# Finding the right pressure for a chosen lattice parameter a in ReTeS (P-6m2)

For ReTeS (P-6m2), the aim is a lattice parameter a of 3.2644 Å, within 0.0060 Å. The question is what pressure gets there, and PBE+D3(BJ) calculations in VASP answer it. Not every setting is open to calculation. Runs can be carried out at 0, 2, 4, 6 and 8 GPa only.

To begin with, a calculation at 0 GPa yields 3.3096 Å. The result so far is too high, and physics points the way: pressure usually shortens the lattice parameters. Moving accordingly to 4 GPa gives 3.2503 Å. One result at 0 GPa is on one side of the target, one at 4 GPa on the other. A run at 2 GPa in between gives 3.2812 Å. Here the search comes up empty. Results for the neighbouring settings 2 GPa and 4 GPa enclose the target of 3.2644 Å, but both miss the tolerance. Closest is 4 GPa, at 3.2503 Å, and a straight line between the two results meets the target near 3.1 GPa.

All the runs mentioned so far appear in the table below, listed in the order in which they were made.

| pressure (GPa) | a (Å) |
|---|---|
| 0 | 3.3096 |
| 4 | 3.2503 |
| 2 | 3.2812 |